To determine the biaxial strain in the (0001) plane at which Ba3WO6 (R-3) attains a minimum direct gap of 3.101 eV, within 0.005 eV, a series of BLYP calculations was carried out in Quantum ESPRESSO. The atomic positions and cell shapes had been optimized beforehand with r2SCAN. Calculations are available only at -0.8, 0, +0.8 and +1.6 %, so the search is confined to these settings.

At 0 %, the initial run yields 3.135 eV. Since the value exceeds the target and one run gives no indication of direction, the next calculation is placed at -0.8 %, yielding 3.162 eV. According to a linear estimate from the last two runs, the target lies near +1.01 %. At +0.8 %, the nearest setting available, the calculation yields 3.102 eV. This is close enough to the target of 3.101 eV, and the search ended after three runs.

The following table gathers all of the runs described above, arranged in the order in which they were made.

\begin{tabular}{lr}
\hline
strain (\%) & minimum direct gap (eV) \\
\hline
0 & 3.135 \\
-0.8 & 3.162 \\
0.8 & 3.102 \\
\hline
\end{tabular}